### Choosing from sheets that contain tellurium on the basis of ionisation energy

The 10 sheets that contain tellurium considered here are calculated one at a time with PBEsol in GPAW, until one gives an ionisation energy of 4.595 eV within 0.030 eV. All structures used here had first been relaxed with r2SCAN.

Earlier calculations give the band gap of every candidate, as set out in the following table.

```
candidate	band gap (eV)
W2MoTe4Se2	1.11
BiSbTe3	0.78
Sb2Te3	0.71
Pt2SnTe4S2	1.12
Ga3TeSeS	1.69
Pt2SnTe2Se2S2	1.31
Bi2Te3	1.04
W2MoTe2Se2S2	1.39
BiSbTe2Se	0.70
As2Te3	0.52
```

Earlier results for sheets that contain tellurium show that those with a larger band gap mostly have a higher ionisation energy. This guides the choice of candidate. The search begins with Ga3TeSeS, which gives 5.455 eV. With the result above the target, BiSbTe2Se follows, having a band gap of 0.70 eV, which is smaller. Its result is 5.087 eV. The value lies above the target, so As2Te3, whose band gap of 0.52 eV is smaller, is calculated next, giving 4.594 eV. That result is within the tolerance, and this crystal is therefore the one sought.